The question is which of 11 crystals of space group P-3m1 reaches a bulk modulus of 78.51 GPa, give or take 6.00 GPa. Each candidate gets its own MACE-MPA-0 calculation in MACE. For each candidate, the volume per atom is already known from earlier calculations, as shown in the table.

```
candidate,volume per atom (Å³)
CdPb2Te3,33.02
Co5Cu,11.07
Al3Ga4InO12,10.55
Al3GaCu4O8,10.58
YbLuAl2O6,11.65
Zr2TiSe6,21.53
Li2ZrN2,10.38
Ti8Al2C3N3,11.72
Ta3Nb3P4C2,14.17
LiMg2Ag3,17.88
HfTa2N3,11.16
```

For crystals of space group P-3m1, a larger volume per atom has mostly gone with a lower bulk modulus in earlier results, so that's a useful guide here.

1. Starting with Ta3Nb3P4C2, the result is 171.28 GPa.
2. Since the result is above the target, we pick Zr2TiSe6 with its larger volume per atom of 21.53 Å³. That gives 80.73 GPa.

This one meets the target of 78.51 GPa within the tolerance, which makes it the crystal we were after.